Our aim is to tune the strain along [0001] under uniaxial stress until the transverse strain of Na2SrSnO4 (P-6m2) equals -0.14 % within 0.03 %, with every step computed using PBE in VASP. Runs can be made at -1.6, -0.8, +0.8 and +1.6 %, but not at values in between or beyond these.

Starting at -0.8 %, we obtain 0.14 %.

The result up to this point is too high. It is known that a crystal that is stretched in one direction usually shrinks across it, so the setting has to be shifted accordingly, and with +0.8 % the calculation gives -0.14 %. This lies within the tolerance of the target, so the search ends here.